We seek the biaxial strain in the (001) plane that brings the mean nearest-neighbour distance of AgF (CsCl type) to 2.584 Å. The tolerance is 0.001 Å. Calculations use SCAN in VASP. Calculations are available only at -2, -1, 0, +1 and +2 %.

A first run at 0 % yields 2.569 Å.
Because stretching a crystal usually moves its atoms apart, a result that is too low points to +2 %. That setting gives 2.584 Å.
The tolerance is met, and the search ends here.